# Adjusting pressure to reach a target mean nearest-neighbour distance in Ru3Mo2 (P-3m1)

The aim is to find the pressure at which the mean nearest-neighbour distance of Ru3Mo2 (P-3m1) reaches 2.670 Å, within 0.002 Å, using SevenNet-0 calculations in SevenNet. Runs are possible only at the following settings: 0, 2.5, 5 and 10 GPa.

At 0 GPa, the first result is 2.688 Å. So far the result is too high. It is known that pressure usually brings the atoms closer together. Following this, the search moves to 2.5 GPa and obtains 2.682 Å.

Not far enough yet. Continuing in the same direction to 10 GPa gives 2.663 Å. Next, 5 GPa is chosen as the setting nearest to 7.2 GPa, where a straight line through the last two runs meets the target. It gives 2.675 Å. Neither 5 GPa nor 10 GPa is close enough, although these neighbouring settings give results on either side of 2.670 Å. Of the two, 5 GPa is closer, at 2.675 Å. A linear estimate between them reaches the target at roughly 7.1 GPa.